### Finding the pressure that gives Co5Si3Ge2 (P4/mmm) a target mean nearest-neighbour distance

Here we search for the pressure that brings the mean nearest-neighbour distance of Co5Si3Ge2 (P4/mmm) to 2.395 Å within 0.001 Å, using PET-OMat-S in UPET. Keep in mind that runs are possible only at 0, 2, 4, 6 and 8 GPa.

The starting run at 6 GPa comes out at 2.402 Å. At this point the value is too high. Recall that pressure usually brings the atoms closer together. Following this, we move to 8 GPa, which gives 2.395 Å. That is close enough. The setting we were looking for is 8 GPa, with 2.395 Å, found in two runs.